Candidates among crystals of space group Pm that contain oxygen for a required band gap

The question is which of 8 crystals of space group Pm that contain oxygen has a band gap of 2.07 eV, within 0.05 eV. Candidates were calculated one after another with PBE using CP2K. Relaxation of the crystal structures had been carried out with LDA before these calculations. The candidates are listed below together with their known mean atomic mass.

| candidate | mean atomic mass (u) |
|---|---|
| TaVO5 | 45 |
| Ta2VPO10 | 43 |
| Zn2AlGa2InO8 | 39 |
| BaSrTe2O6 | 58 |
| TaNbO5 | 51 |
| Ta2NbVO10 | 48 |
| HfSnO4 | 60 |
| TaSbO5 | 55 |

The selection was guided by earlier results for crystals of space group Pm that contain oxygen, in which a higher mean atomic mass is mostly accompanied by a larger band gap.

The search was begun with TaSbO5, for which 1.48 eV was obtained. This result is too low, so a candidate with a higher mean atomic mass was taken next: HfSnO4, with a mean atomic mass of 60 u. It gave 2.15 eV. According to a linear estimate, a mean atomic mass of about 59 u is required. The nearest candidate left is BaSrTe2O6, at 58 u, which gave 2.06 eV. The result matches the target of 2.07 eV, and the search among the crystals was ended.